A crystal with a change in volume per atom of 3.8 % (tolerance 0.3 %) is sought among 13 point defects in crystals that contain indium. Each candidate is calculated in turn, using PET-OMAD-S+D3(BJ) in UPET 0.3.1. Values of distance to the site's neighbours for the candidates are known from earlier calculations and are given in the following table.

| candidate | crystal structure | defect | mean distance to neighbours (Å) |
|---|---|---|---|
| InB2P3 | R3 | 25% Sn | 2.594 |
| InN | wurtzite | 4.17% S | 2.480 |
| Al4InAs2P3 | Imm2 | Zn-doped, cell of 30 atoms | 2.353 |
| Ga2In2TeSe3 | Cm | P-doped, +1% biaxial strain in the (100) plane, cell of 32 atoms | 2.438 |
| AlIn5As2N4 | Cm | Si-doped, cell of 36 atoms | 1.845 |
| In5Sb2As3 | R3m | 20% Pb | 2.718 |
| Ga2InP3 | I-4m2 | 6.67% Si | 2.428 |
| Sc4In3N7 | C2/m | Sn-doped, cell of 28 atoms | 2.219 |
| AlInAs2 | P-4m2 | 25% Cd, +2.4% biaxial strain in the (001) plane | 2.590 |
| AlInAsP | P3m1 | Zn-doped, cell of 36 atoms | 2.419 |
| InAlN2 | P3m1 | Sc-doped, cell of 36 atoms | 2.045 |
| In2AsP | P-4m2 | C-doped, cell of 24 atoms | 2.209 |
| GaInP2 | R3m | S-doped, cell of 28 atoms | 2.199 |

For point defects in crystals that contain indium, a larger distance to the site's neighbours has mostly been found together with a larger change in volume per atom in earlier results. The next candidate was selected on this basis.

The first candidate is AlInAs2 with 25% Cd. Its change in volume per atom comes out as -0.2 %.

Since the result is too low, In5Sb2As3 with 20% Pb follows, its distance to the site's neighbours being larger at 2.718 Å. It gives 3.7 %.

The crystal sought is therefore this one. No further candidates were examined.